We search 12 crystals of four elements for an effective electron mass of 0.55 mₑ. The tolerance is 0.02 mₑ. Candidates are calculated one at a time with r2SCAN in VASP 6.6.1.

Previous calculations already give one property for each candidate. That property is the band gap. The table shows it.

| candidate | structure | band gap (eV) |
|---|---|---|
| Zn4SiGeO8 | I-4 | 2.9 |
| Li2GaInS4 | I-4 | 3.1 |
| Zr3Si6Ge3N16 | P1 | 3.3 |
| Sc3AlGa3N7 | Cm | 1.6 |
| MgZn2Te2Se | Cm | 1.5 |
| Al3GaSb3As | Pm | 0.9 |
| NaLuSeS | I4_1md | 2.3 |
| Y6ScBN8 | P2/m | 0.7 |
| Mg2AlCuSe4 | I-42m | 2.0 |
| TaSn2BiO6 | Amm2 | 2.7 |
| Al3In2B3N8 | Pm | 2.4 |
| Al5Ga3Sb4As4 | Pm | 0.4 |

The trend holds within crystals of four elements. Earlier results link a larger band gap to a larger effective electron mass in most cases. So the band gap guides the choice.

1. We calculate Al3GaSb3As first. Its effective electron mass is 0.19 mₑ.
2. The last result is too low. So the next candidate has a larger band gap: NaLuSeS, at 2.3 eV. It gives 0.37 mₑ.
3. We are below the target. We pick a crystal with a larger band gap. That is Li2GaInS4, with 3.1 eV, and it gives 0.35 mₑ.
4. This goes against the rule of thumb: Li2GaInS4 lies further from the target. The band gap alone does not decide the outcome. We go on. We are below the target. We pick a crystal with a larger band gap. That is Zr3Si6Ge3N16, with 3.3 eV, and it gives 0.55 mₑ.

This is the crystal we wanted. No further candidates are needed.